We wish to determine the strain along [1-100] under uniaxial stress that brings the density of Al7In2Ni6 (R3) to 5.92 g/cm³, to within 0.01 g/cm³. The calculations are made in UPET with PET-OMAD-S. The calculations can be carried out only at the following settings: -2.4, -1.2, 0, +1.2 and +2.4 %.

To begin with, we try 0 %, and the result is 5.96 g/cm³. The current value is too high. From physics we expect the following: stretching a crystal usually lowers its density. Following this, we continue with +2.4 % and obtain 5.88 g/cm³.

A straight line through the last two results reaches the target at about +1.2 %. The nearest available setting is +1.2 %, which gives 5.92 g/cm³. The result meets the target of 5.92 g/cm³ within the tolerance, and no further runs are needed.

For reference, every run from the preceding steps is collected in the following table, in the order of execution.

| strain (%) | density (g/cm³) |
|---|---|
| 0 | 5.96 |
| 2.4 | 5.88 |
| 1.2 | 5.92 |